The aim is to identify, among 13 single layers, one with a band gap of 1.71 eV (within 0.08 eV), calculating candidates one after another with SCAN in VASP.

Each candidate's mean nearest-neighbour distance has been obtained in earlier calculations. The values are summarised in the following table.

```
candidate,mean nearest-neighbour distance (Å)
PtSe2,2.49
PtTe2,2.66
MoS2,2.40
MgGeSn2O4,2.05
GeO,1.91
CaO,2.34
ZrS3,2.34
MgGe3O4,1.99
CaAl2S4,2.29
Sb2Te3,2.91
GeSe2,2.38
InI,3.18
BiAsTeSe2,2.80
```

For single layers, earlier results indicate that the band gap is mostly smaller where the mean nearest-neighbour distance is larger. This relation was used to choose candidates.

The search opens with BiAsTeSe2, whose band gap comes out at 1.09 eV. Since the value is below the target, the next choice is PtSe2, whose mean nearest-neighbour distance is smaller at 2.49 Å. The result is 1.69 eV. This matches 1.71 eV within the tolerance, and the search ends with this crystal.